This part of the data set asks at which biaxial strain in the (100) plane the mean nearest-neighbour distance of HfNbPb2O6 (P4/mmm) reaches 2.204 Å, within 0.001 Å. The answer comes from calculations with PBEsol in VASP. Calculations exist at 0, +0.75, +1.5 and +2.25 %. Settings in between were not run.

A first run is made at +2.25 %. It gives 2.207 Å. So far the value is too high. It is known that stretching a crystal usually moves its atoms apart. This points to +0.75 % as the next setting, and the run there gives 2.199 Å. Following a straight line through the two most recent runs, the target would be met at roughly +1.69 %. At +1.5 %, the nearest setting, the result is 2.203 Å. The result is within the tolerance, so the search stops here.